For GaInO3 (Cm), the strain along [010] under uniaxial stress is to be found at which the minimum direct gap equals 1.78 eV within 0.01 eV. To this end, a series of calculations is performed in the unnamed plane-wave code with r2SCAN. Structural relaxation had been carried out beforehand with PBE, and the resulting structures were used without further change. Runs were possible at -3.6, -2.4, -1.2 and 0 % only, and the discussion below is confined to these settings.

The first calculation, at 0 %, gives 1.74 eV. An extreme setting was chosen for the first run, and the result falls short of the target. Consequently the search is confined to one side of the range. The next run, at −2.4 %, returns 1.83 eV. From the last two runs, a linear estimate gives about −1.1 %. Of the available settings, −1.2 % lies closest, and it yields 1.78 eV. This lies within the tolerance, and the search therefore ends after three runs.